Runs with r2SCAN in VASP are to find the biaxial strain in the (0001) plane at which the density of Pb2SbBr (P3m1) is 6.539 g/cm³, within 0.005 g/cm³. Only -0.75, 0, +0.75 and +1.5 % are available as settings.

Beginning at 0 %: 6.603 g/cm³. Stretching a crystal usually lowers its density. With the value too high, this points to +0.75 %, which gives 6.570 g/cm³. The last two points, joined by a straight line, give about +1.45 %. Closest available is +1.5 %, giving 6.538 g/cm³. That meets the target of 6.539 g/cm³ within tolerance after three runs. Search complete.